Search among crystals that contain lead for a given minimum direct gap

Sought: which of 11 crystals that contain lead has a minimum direct gap of 2.3 eV, within 0.1 eV. The minimum direct gap is calculated with HSE06 in VASP 6.6.1, one candidate at a time. Prior to these calculations, all structures had been relaxed with PBEsol. The candidates, with their known mean atomic mass:

```json
[
  {"candidate": "SrZrTiPbO6 (Pmm2)", "mean atomic mass (u)": 53},
  {"candidate": "Rb2CdPbCl6 (P4/mmm)", "mean atomic mass (u)": 70},
  {"candidate": "Pb3P2O8 (C2)", "mean atomic mass (u)": 62},
  {"candidate": "ZnPbSeS (R3m)", "mean atomic mass (u)": 96},
  {"candidate": "BaTi2PbO6 (Pm)", "mean atomic mass (u)": 54},
  {"candidate": "ScTaPb2O6 (P4/mmm)", "mean atomic mass (u)": 74},
  {"candidate": "ZnPb5SeS5 (P2)", "mean atomic mass (u)": 112},
  {"candidate": "NbPb2SbO6 (Pmm2)", "mean atomic mass (u)": 73},
  {"candidate": "MgPb3Te2Se2 (P3m1)", "mean atomic mass (u)": 132},
  {"candidate": "Pb4Te2SeS (Cm)", "mean atomic mass (u)": 149},
  {"candidate": "ZnPb3Se4 (P3m1)", "mean atomic mass (u)": 125}
]
```

Previous results for crystals that contain lead indicate that a higher mean atomic mass mostly comes with a smaller minimum direct gap. Candidates were chosen with this in mind. A first calculation, for BaTi2PbO6, gives 3.2 eV. Since the last value exceeds the target, a candidate with a higher mean atomic mass is chosen. NbPb2SbO6 (73 u) gives 1.9 eV. A straight line through the last two points meets the target at a mean atomic mass of about 67 u. Rb2CdPbCl6 is taken as nearest, at 70 u, and gives 3.1 eV. Result of the search: no match. The mean atomic mass of the wanted crystal is bounded by the results so far and by the search rule to the range from 70 u to 73 u. The untried candidates include no crystal in this range. The closest value, 1.9 eV, was obtained for NbPb2SbO6.